I want the formation energy of Mg3ZnO4 (Pmmm) to come to -2.49 eV/atom, within 0.08 eV/atom, and I search for the share of Mg replaced by Cu that achieves this with LDA calculations in CP2K 2026.2. I can only run the calculations at 0, 33.3, 66.7 and 100 %, so the answer must be picked from these settings.

I begin with 100 %, which yields -0.85 eV/atom.

Too high on the first run, at a setting that cannot be pushed further: so the remaining candidates all lie on one side. The next run uses 66.7 % and gives -1.44 eV/atom.

According to a linear estimate from the last two runs, about 7 % should hit the target. The nearest available choice is 0 %. It yields -2.53 eV/atom.

This is within the tolerance of the target, so I stop here after three runs.

All runs from this section appear in the table below, in the same order as I made them.

| share replaced (%) | formation energy (eV/atom) |
|---|---|
| 100 | -0.85 |
| 66.7 | -1.44 |
| 0 | -2.53 |